Let us ask at what pressure the mean nearest-neighbour distance of TiTaCuRu (F-43m) equals 2.677 Å, allowing a tolerance of 0.001 Å. The answer comes from calculations with PBE, made in CP2K. For this question the available settings are 0, 2, 4 and 6 GPa, and the answer must be drawn from among them.

The first run, at 0 GPa, gives 2.703 Å. The value so far is too high. Since pressure usually brings the atoms closer together, the next setting lies on the side that corrects this, and it is 4 GPa. It gives 2.685 Å.

A linear estimate from the last two runs places the target near 5.8 GPa. We take the nearest available setting, 6 GPa, and obtain 2.677 Å. This is close enough to the target, and no further run is needed.